For As (bcc), we searched for the volume per atom at which the pressure equals 14.0 GPa to within 1.0 GPa, using r2SCAN as implemented in VASP 6.6.1. The setting can take only the values 16.551, 17.304, 18.056, 19.561, 19.764, 21.065 and 21.742 Å³, and no other values were available for the calculations.

We started at 19.561 Å³, which gives -3.3 GPa. At this point the value is too low. It is known that a smaller volume means a higher pressure. Following this, we chose 17.304 Å³, which gives 8.3 GPa. Fitting a straight line to the last two points gives an estimate of about 16.19 Å³. The next run is at the nearest available setting, 16.551 Å³, and gives 14.3 GPa. That result lies within the tolerance, so the search stops after three runs.

Each run mentioned in the text appears in the table below, arranged in the order of calculation.

```
volume per atom (Å³)  pressure (GPa)
19.561                          -3.3
17.304                           8.3
16.551                          14.3
```